Here the task is to pick, out of 9 crystals of space group P3m1, one whose refractive index is 1.4, within 0.1. Each candidate is run separately with PBEsol in VASP.

Earlier calculations give the band gap of every candidate, listed below.

```json
[
  {"candidate": "YScO3", "band gap (eV)": 3.62},
  {"candidate": "Mg3Se2S", "band gap (eV)": 2.56},
  {"candidate": "CsKGeF6", "band gap (eV)": 6.01},
  {"candidate": "Be3HgSe2S2", "band gap (eV)": 1.36},
  {"candidate": "MgPbTeSe", "band gap (eV)": 0.92},
  {"candidate": "ZnBeSe2", "band gap (eV)": 2.19},
  {"candidate": "CaZn2Cd3S6", "band gap (eV)": 1.38},
  {"candidate": "LuAlP2", "band gap (eV)": 1.51},
  {"candidate": "ScAgS2", "band gap (eV)": 1.33}
]
```

To pick the next candidate, it helps that earlier results for crystals of space group P3m1 show the refractive index mostly falling as the band gap rises: a larger band gap tends to mean a lower refractive index.

First up is LuAlP2, which gives 2.9.

That is too high, so a crystal with a larger band gap comes next: YScO3, whose band gap is 3.62 eV. It gives 2.2.

To bring the value down, CsKGeF6 is next, as its band gap is larger (6.01 eV). The result is 1.4.

With that, the search is over, since this crystal meets the target within tolerance.